We search 10 crystals that contain potassium for a minimum direct gap of 9.176 eV, with a tolerance of 0.200 eV, calculating one candidate at a time with PBE0 in PySCF. Structural relaxation was done beforehand, with PBEsol.

The table below lists the mean atomic mass of each candidate, which is already known.

```
candidate         mean atomic mass (u)
K2AgCl3 (P-3m1)                  48.74
K2PdBr4 (P4/mmm)                 72.03
K2AgI3 (P-3m1)                   94.46
K2AgBr3 (P-3m1)                  70.96
KF (rock salt)                   29.05
K2AuP (Cmcm)                     76.53
KCl (rock salt)                  37.27
K2BiSbS4 (C2/m)                  67.15
K2PtBr4 (P4/mmm)                 84.70
K2AuBi (Cmcm)                   121.04
```

To guide the choice, we rely on earlier results for crystals that contain potassium: where the mean atomic mass is higher, the minimum direct gap is mostly smaller. The search begins with K2BiSbS4, for which the result is 2.888 eV. The value lies below the target, and the next choice is therefore KF, with a lower mean atomic mass of 29.05 u. Its result is 9.092 eV. The target of 9.176 eV is met within the tolerance, so this is the crystal we wanted.